For Hf4SeS7 (P3m1), the biaxial strain in the (0001) plane is adjusted until the calculated band gap lies within 0.010 eV of 0.361 eV. All runs use LDA in SIESTA. Structures: relaxed with PBE+D3(BJ) prior to these calculations. Only the settings -2.25, -1.5, -0.75 and 0 % can be computed.

A first calculation at 0 % returns 0.579 eV. With -1.5 %, the next run gives 0.476 eV. This setting was chosen because the first run, made at the outermost available setting, gave a value above the target, which leaves settings on one side only. The change was in the correct direction but too small. Continuing to -2.25 % gives 0.357 eV. The tolerance is met, and no further runs are needed. The search took three runs.